Selecting from sheets that contain selenium by minimum direct gap

The search covers 11 sheets that contain selenium and looks for a minimum direct gap of 1.070 eV ± 0.050 eV. Each candidate gets its own PBEsol calculation in Quantum ESPRESSO 7.5.

Each candidate already has a calculated mean nearest-neighbour distance. The values are these:

\begin{tabular}{lr}
\hline
candidate & mean nearest-neighbour distance (Å) \\
\hline
W2MoSe6 & 2.52 \\
BiSb3Te5Se & 2.95 \\
GeBi2Te3Se & 2.95 \\
PdSeO3 & 1.78 \\
Mo2SeS3 & 2.41 \\
Hf2TeSeS2 & 2.60 \\
In2SeS & 2.58 \\
Sc2ZnSe4 & 2.53 \\
ZrTeSe & 2.74 \\
WMoTeSe3 & 2.55 \\
GeSn2Se3S3 & 2.51 \\
\hline
\end{tabular}

Earlier results on sheets that contain selenium guide the selection. Where the mean nearest-neighbour distance is larger, the minimum direct gap is mostly smaller.

We start with GeBi2Te3Se. Its minimum direct gap comes out as 0.470 eV. That is too low, so the next candidate has a smaller mean nearest-neighbour distance: Hf2TeSeS2, at 2.60 Å. It gives 0.276 eV. The result for Hf2TeSeS2 breaks the expected trend and moves away from the target, so more than the mean nearest-neighbour distance counts. Since the value is too low, we choose Mo2SeS3, whose mean nearest-neighbour distance is smaller at 2.41 Å. Its result is 1.730 eV. The linear estimate from the last two results is a mean nearest-neighbour distance of about 2.50 Å. The nearest remaining candidate is GeSn2Se3S3, at 2.51 Å, which gives 1.057 eV. This crystal meets the target of 1.070 eV. The search ends after four runs.